### Tuning the strain normal to the plane of Mg2P2O7 (C2/m) through the biaxial strain in the (001) plane

The strain normal to the plane of Mg2P2O7 (C2/m) is to be brought to -1.4 %, within 0.1 %, by choosing the biaxial strain in the (001) plane. Calculations use PBEsol in VASP. Only the settings -1.6, -0.8, +0.8 and +1.6 % are available for calculation.

A first calculation at -1.6 % gives 1.4 %.

The last result was too high. The relevant physical fact is that a crystal that is stretched in a plane usually gets thinner across it. Accordingly, +0.8 % was chosen next. This run gave -0.7 %.

From a straight line through the last two results, the target lies at about +1.60 %. The next run is at +1.6 % and gives -1.4 %.

The target is met within the tolerance. The search ends with this run.

All runs described above are collected in the following table in chronological order.

```
strain (%)	normal strain (%)
-1.6	1.4
0.8	-0.7
1.6	-1.4
```